This search sought the biaxial strain in its plane giving WMoO6 (single layer) a band gap of 1.295 eV, within 0.020 eV. All runs used PBE with GPAW with local orbitals. Runs were possible only at -0.8, 0, +0.8 and +1.6 %.

A first calculation at +0.8 % returned 1.176 eV. Too low, but one point did not fix the direction. A second run at 0 % gave 1.046 eV. From a straight line through the last two points, the target lay at about +1.53 %. A run at the nearest available setting, +1.6 %, returned 1.299 eV. Target met at +1.6 %, with 1.299 eV, after three runs.

The runs were carried out in the following order.

| strain (%) | band gap (eV) |
|---|---|
| 0.8 | 1.176 |
| 0 | 1.046 |
| 1.6 | 1.299 |